Question: what pressure gives MoSi2 (I4/mmm) a lattice parameter c of 7.760 Å, within 0.004 Å? Runs at several settings with r2SCAN in GPAW answer it. Only the following settings can be run: 0, 2.5, 5 and 7.5 GPa.

Starting at 0 GPa, the value comes out as 7.830 Å. So far the result is too high. From physics we know that pressure usually shortens the lattice parameters. Following that, the next run is at 2.5 GPa, which gives 7.805 Å. From the last two results, a straight line meets the target at roughly 7.0 GPa. The run at 7.5 GPa, the closest available, gives 7.759 Å. Since this lies within the tolerance, the setting is accepted and the search ends.

Below is the full list of runs, in the same order as they were made.

| pressure (GPa) | c (Å) |
|---|---|
| 0 | 7.830 |
| 2.5 | 7.805 |
| 7.5 | 7.759 |